Calculations with RPBE in GPAW were used to establish the biaxial strain in its plane at which GaS (single layer) attained a band gap of 1.80 eV, with a tolerance of 0.04 eV. The grid of settings comprised -1.2, 0, +1.2 and +2.4 % only.

The first run, at +2.4 %, gave 1.53 eV. Since the result from the extreme setting used first was too low, all remaining candidates lay on one side of it. The run with 0 % followed and yielded 2.05 eV.

A linear estimate from the last two runs placed the target near +1.2 %, so the next run was made at +1.2 %, the closest available setting. It gave 1.78 eV. The search was thus concluded at +1.2 %, with a value of 1.78 eV after three runs.